To find a crystal among 12 crystals of four elements with an effective electron mass of 1.447 mₑ (within 0.050 mₑ), candidates were calculated one after another at the PBE level using GPAW 26.7.0.

Table entries below give the minimum direct gap of each candidate as known from earlier calculations.

| candidate | minimum direct gap (eV) |
|---|---|
| Cs3KAg2As2 (Pm) | 0.90 |
| Ba3Ti2SnO9 (Cm) | 2.61 |
| Na4VSbAs4 (I222) | 1.18 |
| Al3Ga2Sb3As2 (Cm) | 0.39 |
| TiSiN2O (Cm) | 2.06 |
| MgZn6CdS8 (P-42m) | 1.95 |
| Sn3PO4F3 (R3) | 3.99 |
| KNaPdH4 (I-4m2) | 2.31 |
| Sc3AlIn2N6 (C2/m) | 1.86 |
| LaAl2SbO6 (R3) | 3.39 |
| NaSr3BiO6 (R-3c) | 2.03 |
| Ba3ZnP2O (P4/mmm) | 0.60 |

Since earlier results for crystals of four elements show that a larger minimum direct gap mostly goes with a larger effective electron mass, the candidates are chosen with this in mind.

The search starts with Ba3ZnP2O, which yields an effective electron mass of 0.459 mₑ.

Being too low, this led us to a candidate with a larger minimum direct gap, namely Ba3Ti2SnO9 (2.61 eV), for which the calculation gives 1.460 mₑ.

Since this lies within the tolerance, this crystal is the one that was looked for, and two runs were needed in all.